I ran PET-OMAD-S in UPET 0.3.1 to find the share of Cd replaced by Ga at which Cd2Pt (antifluorite) reaches a lattice parameter a of 6.0524 Å. The tolerance was 0.0200 Å. The runs are limited to 0, 25, 50, 75 and 100 %.

At 50 %, the first result is 6.1543 Å. This is too high. I needed a second point to see the direction. At 25 % I get 6.2520 Å. A linear estimate through the last two runs points to about 76 %. 75 % is the nearest setting available, and it gives 6.0468 Å. That result meets the target within the tolerance. No further runs are needed.

I have put every run in the table below, in order.

```json
[
  {"share replaced (%)": 50, "a (Å)": 6.1543},
  {"share replaced (%)": 25, "a (Å)": 6.2520},
  {"share replaced (%)": 75, "a (Å)": 6.0468}
]
```